Finding the right strain along [1-100] under uniaxial stress for the band gap of ScGaInN3 (P3m1)

The question was at which strain along [1-100] under uniaxial stress the band gap of ScGaInN3 (P3m1) reaches 0.860 eV, to within 0.005 eV. I've tried to answer it with MS2 calculations in VASP 6.6.1. The crystal structures themselves come from an earlier relaxation with PBE. The set-up only allows runs at 0, +0.75, +1.5 and +2.25 %, so I can't check any intermediate values.

The first run, at +2.25 %, gave 0.756 eV. The first run used a setting at one end of the range, and its result was too low. That leaves only the settings on one side, so I tried +0.75 % next, which gave 0.826 eV.

Going by a straight line through the two most recent runs, the target should lie near +0.02 %. I used the nearest available setting, 0 %, which gave 0.859 eV. That falls within the tolerance, so no further runs were needed.